Using PBEsol in VASP, we search for the biaxial strain in the (0001) plane that gives GaBP2 (R3m) a density of 4.06 g/cm³, within a tolerance of 0.01 g/cm³. Only the settings -4.5, -3, -1.5 and 0 % can actually be computed here.

At 0 %, the first result is 3.79 g/cm³. We are too low at the moment. Recall that stretching a crystal usually lowers its density. Following that, we try −3 % next, which gives 3.98 g/cm³. A straight line through the last two runs reaches the target at about −4.3 %. The nearest available setting is −4.5 %, and it gives 4.06 g/cm³. That meets the target, so we stop after three runs.